The question is which of 10 crystals of space group P3m1 that contain arsenic reaches a mean nearest-neighbour distance of 2.6020 Å, within 0.0200 Å. Each candidate is calculated in turn, with PBEsol in VASP.

The candidates, with their known mean atomic mass:

```
candidate   mean atomic mass (u)
GaB3Sb2As2                 61.94
Al2InSb2As                 81.20
B3AsN2                     22.56
Ga3AsN2                    52.02
Cd4As2S                    90.22
MgGeAsN                    46.47
Al2Sb2AsP3                 58.17
Ce2AsN                     92.29
Ga2InSb2As                 95.45
MnNiAsBr                   67.11
```

The choice uses a trend seen before in crystals of space group P3m1 that contain arsenic. Crystals of this kind with a higher mean atomic mass mostly have a larger mean nearest-neighbour distance.

Run 1 is for GaB3Sb2As2. It gives 2.1775 Å. Too low. So the next candidate has a higher mean atomic mass. This is Ce2AsN, at 92.29 u. Result: 2.4413 Å. Below the target. Next candidate: Ga2InSb2As, with a higher mean atomic mass of 95.45 u. Result: 2.5894 Å. This crystal is the one sought. The search ends.